Searching among crystals of space group I-4m2 that contain arsenic for a chosen formation energy

Task: among 8 crystals of space group I-4m2 that contain arsenic, locate one whose formation energy lies within 0.01 eV/atom of -0.21 eV/atom. Each candidate gets its own SCAN calculation in VASP 6.6.1. Known beforehand for all candidates, the mean atomic mass is:

```
candidate  mean atomic mass (u)
Al3Sb2As                  66.56
Al2GaAsP2                 43.43
In3Sb2As                 110.48
In5As2P3                  81.69
In5Sb3As2                108.92
Al2InAsP2                 50.94
In5As2N3                  76.60
Al2BAsP2                  33.61
```

Earlier results for crystals of space group I-4m2 that contain arsenic show that those with a higher mean atomic mass mostly have a higher formation energy. This guides the choice of candidates.

1. Starting candidate Al2BAsP2. Result: -0.34 eV/atom.
2. Below target, so a higher mean atomic mass is next: Al2InAsP2 (50.94 u) gives -0.55 eV/atom.
3. Al2InAsP2 goes the wrong way despite its mean atomic mass. The mean atomic mass alone does not decide the outcome, and the search goes on. We need a higher value and turn to In5Sb3As2, with a higher mean atomic mass of 108.92 u. It returns -0.21 eV/atom.

That settles it. This crystal is the one sought, found after three runs.